**Finding the biaxial strain in the (11-20) plane that gives TaNbN2 (P-6m2) a target volume per atom**

For TaNbN2 (P-6m2), the volume per atom should come to 11.04 Å³, within 0.02 Å³. Calculations with PBE in the unnamed code determine the biaxial strain in the (11-20) plane needed. Calculations are available only at the following settings: 0, +1, +2 and +3 %.

We start at 0 % and obtain 10.73 Å³.
So far the result is too low. It is known that stretching a crystal usually gives it more volume. The search therefore continues with +1 % and obtains 10.88 Å³.
The last two runs, joined by a straight line, point to about +2.1 %. The run at +2 %, the nearest setting, gives 11.04 Å³.
Here the result meets the tolerance, and the search ends.